Goal: among 10 crystals that contain oxygen, find one whose band gap is 3.44 eV within 0.10 eV. Method: mBJ calculations in VASP, one candidate after another. All structures had first been relaxed with PBE. The properties were then calculated with another method. For every candidate, the mean atomic mass is already known. It is listed in the table below.

| candidate | structure | mean atomic mass (u) |
|---|---|---|
| ZnGa2O4 | spinel | 38.40 |
| Y3AlO6 | R3 | 38.97 |
| ScAl2BiO6 | R3 | 40.39 |
| Hf2SiPbO8 | I-4m2 | 60.02 |
| Ba3Ti2SnO9 | Cm | 51.36 |
| GaInCdO4 | R3m | 51.56 |
| SnO2 | I4_1/amd | 50.24 |
| TiWO5 | Cc | 44.53 |
| SiGeSn2O8 | C2/m | 38.84 |
| Y2Si2O7 | C2/m | 31.45 |

The choice is guided by earlier results for crystals that contain oxygen. In these, the crystals with a higher mean atomic mass mostly have a smaller band gap.

1. Starting with GaInCdO4, we obtain 2.41 eV.
2. The value is short of the target, so a crystal with a lower mean atomic mass comes next. For TiWO5, with 44.53 u, the result is 2.91 eV.
3. Linear estimate from the last two results: mean atomic mass about 37.08 u. The nearest remaining candidate, ZnGa2O4 at 38.40 u, gives 4.35 eV.
4. Linear estimate: a mean atomic mass of about 42.27 u. Nearest candidate left: ScAl2BiO6, with 40.39 u. Result: 3.95 eV.

The search stops after four runs without a result. According to the results so far and the guiding rule, the mean atomic mass of the wanted crystal should lie between 40.39 u and 44.53 u. No candidate left untried lies within this interval. The closest value came from ScAl2BiO6: 3.95 eV.